Searching crystals that contain scandium for a target effective electron mass

Target: effective electron mass of 0.309 mₑ ± 0.040 mₑ among 11 crystals that contain scandium. Candidates are calculated one by one with AM05 in VASP 6.6.1. Earlier calculations give the minimum direct gap of each candidate:

| candidate | minimum direct gap (eV) |
|---|---|
| Y2ScInN4 (P2/m) | 0.7 |
| ScPb2BiO6 (Fm-3m) | 1.9 |
| SrSc2TiO6 (R32) | 2.4 |
| ScTaGe2O6 (Fm-3m) | 1.7 |
| Sc2AlN3 (P3m1) | 2.8 |
| YScAl2N4 (P4/mmm) | 0.4 |
| ScAlGa2O6 (R3) | 3.8 |
| LaScAl2O6 (P4/mmm) | 2.2 |
| Sc2AlIn2N5 (R-3m) | 1.9 |
| ScAlIn2N4 (Cm) | 1.5 |
| ScAl2GaN4 (P4/mmm) | 0.7 |

Among crystals that contain scandium, a larger minimum direct gap has mostly gone with a larger effective electron mass in earlier results. The search uses this to pick candidates.

The first candidate is Sc2AlIn2N5. Its effective electron mass comes out as 0.433 mₑ. Above target. Next is ScTaGe2O6, with a smaller minimum direct gap of 1.7 eV: 0.283 mₑ. The result is close enough to 0.309 mₑ, and the search ends with this crystal.